Share of Cd replaced by Ga and the density of NaCd3 (Fm-3m)

This section asks one question. What share of Cd replaced by Ga gives NaCd3 (Fm-3m) a density of 6.4 g/cm³, within 0.1 g/cm³? Runs with PBE in VASP settle it. Only the settings 0, 33.3, 66.7 and 100 % are available for runs.

A first run at 66.7 % gives 5.3 g/cm³. The result falls short of the target. We need a second point to find the direction. At 0 % we get 6.4 g/cm³. This meets the target of 6.4 g/cm³ within the tolerance. The search ends after two runs.